We search 8 crystals of space group P1 for an effective electron mass of 0.15 mₑ, allowing a deviation of 0.02 mₑ. The calculations, one candidate at a time, use PBE in GPAW 26.7.0. All calculations start from structures that were relaxed with PBEsol in a previous step.

Earlier calculations already give the minimum direct gap for each candidate, as listed in the following table.

| candidate | minimum direct gap (eV) |
|---|---|
| SiO2 | 6.46 |
| HfSiSnO6 | 3.44 |
| AlGaIn2Se6 | 0.82 |
| ScAlGa4In2O12 | 2.13 |
| Mg4HfSi2SnN8 | 2.91 |
| AlGaIn2Te6 | 0.62 |
| AlGaIn2S6 | 1.47 |
| Si2As3PO14 | 2.79 |

Among crystals of space group P1, earlier results show that the effective electron mass is mostly larger when the minimum direct gap is larger, which gives us a sensible order in which to test the candidates. The calculation for ScAlGa4In2O12, our first candidate, yields 0.28 mₑ. Too high. A crystal with a smaller minimum direct gap should bring us closer, so we try AlGaIn2S6 with 1.47 eV, which gives 0.26 mₑ. Since we are above the target, the next candidate should have a smaller minimum direct gap. We choose AlGaIn2Se6, whose minimum direct gap is 0.82 eV, and get 0.15 mₑ. This crystal is therefore the one we were looking for, and the search ends here.